## A screen of crystals of the WC type for a chosen volume per atom

The task is to find, among 17 crystals of the WC type, a crystal with a volume per atom of 19.264 Å³, within 0.700 Å³. Each candidate is calculated in turn with PBE in the unnamed code.

We already have the mean atomic mass for all candidates, as listed below.

```
candidate  mean atomic mass (u)
NbC                       52.46
AuPt                     196.03
InHg                     157.70
MoP                       63.46
InCd                     113.61
AlSn                      72.85
MoSb                     108.86
ZrTe                     109.41
DyEr                     164.88
VN                        32.47
MoC                       53.98
TaN                       97.48
CoCu                      61.24
AlAg                      67.43
CoW                      121.39
HfAl                     102.74
CrN                       33.00
```

In earlier results for crystals of the WC type, mean atomic mass and volume per atom mostly rise together: a higher mean atomic mass tends to mean a larger volume per atom.

We start with MoC, whose volume per atom comes out as 10.399 Å³.

We need to go up, so we try a higher mean atomic mass: MoSb at 108.86 u, which gives 19.982 Å³.

The last two results, joined by a straight line, call for a mean atomic mass of about 104.75 u. We take HfAl, the nearest remaining match at 102.74 u, and get 19.691 Å³.

That meets the target of 19.264 Å³, and this crystal is the one we were after.